Objective: find the biaxial strain in the (001) plane at which the volume per atom of Co5NiPd (Cm) reaches 11.58 Å³, within 0.02 Å³. Method: PBE calculations in VASP. The accessible settings are limited to -2, -1, 0, +1 and +2 %.

Run 1 at -1 %: 11.49 Å³. Value so far: too low. Known behaviour: stretching a crystal usually gives it more volume. Next setting: +1 %, result 11.69 Å³. By a linear estimate, the target lies at about -0.1 %. Running at the nearest available setting, 0 %, gives 11.59 Å³. This is within tolerance of the target, and the search ends.